For WMoTe3Se (P3m1), the question is which share of Te replaced by S gives a mean nearest-neighbour distance of 2.4428 Å, within 0.0100 Å. Calculations with rev-vdW-DF2, run in VASP 6.6.1, are used to answer it. The runs were limited to 0, 33.3, 66.7 and 100 %, and any answer has to be chosen from among these settings.

Run one is made at 33.3 %. It gives 2.5734 Å.

Too high so far. A second point is needed to see the direction, and the run at 100 % gives 2.4364 Å. This is close enough to 2.4428 Å to stop, after two runs in total.